Objective: find the biaxial strain in the (0001) plane at which the minimum direct gap of ZrSnSeS3 (P3m1) reaches 1.105 eV, within 0.008 eV. Method: LDA calculations in GPAW. The crystal structures were relaxed beforehand with a different method, r2SCAN+D3(BJ). The accessible settings are limited to -0.75, 0, +0.75 and +1.5 %.

The first run, at +1.5 %, gives 1.083 eV.

The first run used an end setting of the range and the result was too low. Only settings on one side remain. The next run uses +0.75 %, which gives 1.122 eV.

The results for the adjacent settings +0.75 % and +1.5 % enclose 1.105 eV, yet each lies outside the tolerance. The closest result belongs to +0.75 % and amounts to 1.122 eV. Joining the two results by a straight line gives an estimate of about +1.08 % for the target.